**Which biaxial strain in the (0001) plane gives GeC (P3m1) the wanted maximum zone-centre phonon frequency without LO shift**

At which biaxial strain in the (0001) plane does GeC (P3m1) have a maximum zone-centre phonon frequency without LO shift of 718.1 cm⁻¹, within 2.0 cm⁻¹? The calculations below, done with GFN1-xTB in tblite, answer this. Runs are possible only at -4.5, -3, -1.5 and 0 %.

The first run, at 0 %, gives 679.1 cm⁻¹. With the first run at the limit of the range giving a value that was too low, every remaining setting lies on one side of it. Next in line was -1.5 %, which gave 689.4 cm⁻¹. The last two runs give a linear estimate of about -5.7 %. The next run is at -4.5 %, the nearest setting, and gives 717.5 cm⁻¹. The result is within the tolerance. The search is finished after three runs.